### Finding the pressure at which SnPb2O4 (P4_2/mbc) attains a target mean nearest-neighbour distance

To find the pressure that gives SnPb2O4 (P4_2/mbc) a mean nearest-neighbour distance of 2.124 Å within 0.001 Å, I ran a series of SevenNet-l3i5 calculations with SevenNet 0.13.0. Only a fixed set of settings could be run, namely 0, 2, 4 and 6 GPa.

The first run, at 0 GPa, gave 2.142 Å. It is known that pressure usually brings the atoms closer together. Because the current value was too high, this pointed to 2 GPa as the next setting, and the run there gave 2.132 Å. From a straight line through the previous two runs, I estimated about 3.6 GPa. The nearest setting available was 4 GPa, where the value came out as 2.124 Å. This is within the tolerance, so the search ended there after three runs.

The table below collects each of these runs in chronological order.

```
pressure (GPa),mean nearest-neighbour distance (Å)
0,2.142
2,2.132
4,2.124
```